Using CP2K 2026.2 with PBE, we determine the strain along [001] under uniaxial stress at which the minimum direct gap of ScNbO4 (Pmn2_1) comes to 2.508 eV, allowing a tolerance of 0.005 eV. The geometries were taken from a preceding relaxation with PBEsol. Runs are limited to -3, -2, -1 and 0 %, and no intermediate settings are available.

The initial calculation at 0 % yields 2.562 eV. At the extreme setting used first, the value was too high. Settings on one side are therefore the only ones left, and −1 % was tried next. It gave 2.536 eV. The last two results define a straight line that meets the target at about −2.1 %. At −2 %, the nearest setting available, the value is 2.505 eV. This lies within the tolerance, and the search is complete after three runs in total.